This entry searches 9 sulfur-doped crystals for a substitution energy of 2.473 eV. A deviation of 0.100 eV is accepted. Each candidate is calculated in turn with PBEsol in the unnamed plane-wave code. The table below lists one value per candidate. That value is the distance to the site's neighbours, taken from earlier calculations.

```json
[
  {"candidate": "BaWO4", "crystal structure": "I4_1/a", "defect": "S-doped, cell of 24 atoms", "mean distance to neighbours (Å)": 2.190},
  {"candidate": "MgScGaSnN4", "crystal structure": "Pm", "defect": "S-doped, cell of 32 atoms", "mean distance to neighbours (Å)": 2.436},
  {"candidate": "BaAl2O4", "crystal structure": "P6_322", "defect": "S-doped, cell of 42 atoms", "mean distance to neighbours (Å)": 2.239},
  {"candidate": "Th2BrN2Cl", "crystal structure": "P2_1/m", "defect": "S-doped, cell of 24 atoms", "mean distance to neighbours (Å)": 3.471},
  {"candidate": "HfP", "crystal structure": "P6_3/mmc", "defect": "S-doped, cell of 32 atoms", "mean distance to neighbours (Å)": 2.536},
  {"candidate": "RuO2", "crystal structure": "Pa-3", "defect": "S-doped, cell of 48 atoms", "mean distance to neighbours (Å)": 2.125},
  {"candidate": "ScTaC2", "crystal structure": "R-3m", "defect": "S-doped, cell of 28 atoms", "mean distance to neighbours (Å)": 2.424},
  {"candidate": "CdTe", "crystal structure": "wurtzite", "defect": "S-doped, cell of 36 atoms", "mean distance to neighbours (Å)": 2.571},
  {"candidate": "BaCd2P2", "crystal structure": "P-3m1", "defect": "S-doped, cell of 30 atoms", "mean distance to neighbours (Å)": 2.779}
]
```

This search draws on earlier results for sulfur-doped crystals. In those, the substitution energy was mostly lower when the distance to the site's neighbours was larger. The next candidate is chosen accordingly.

For S-doped MgScGaSnN4, the first candidate, the substitution energy is −0.052 eV.

The result falls short. Next comes S-doped RuO2, with a smaller distance to the site's neighbours of 2.125 Å. The calculation gives 2.404 eV.

This crystal is the one that was looked for.